The task: among 16 sheets that contain hafnium, find one with an ionisation energy of 6.679 eV, give or take 0.060 eV. Each candidate is calculated separately with r2SCAN+D3(BJ), using GPAW 26.7.0. Here is the band gap of each candidate, taken from earlier calculations.

```
candidate	form	band gap (eV)
ZrHf3Se8	2 layers	0.84
HfSeS	turned 180°, Se over Hf	1.13
ZrHf2TiSe8	2 layers	0.46
Hf2TiSe3S3	2 layers	0.48
HfPt2S6	2 layers	1.53
Hf3SeS5	3 layers	1.41
HfS2	2 layers	1.58
HfTeSe	single layer	0.24
HfSn2Se5S	2 layers	0.72
Hf4TiSnS12	2 layers	0.81
Zr2HfSe6	single layer	0.89
Hf4Se3S5	single layer	1.23
Hf4TiSe10	single layer	0.43
Hf2TeSe2S	2 layers	0.35
HfS3	3 layers	1.45
Zr2HfSnS8	2 layers	1.26
```

To choose the next candidate, we use a trend from earlier results for sheets that contain hafnium: where the band gap is larger, the ionisation energy is mostly higher too.

As a first try we take HfPt2S6. The calculated ionisation energy is 6.356 eV. This is too low, so a crystal with a larger band gap is chosen next: HfS2, with a band gap of 1.58 eV. It gives 6.704 eV. This crystal fits the target, and the search is done.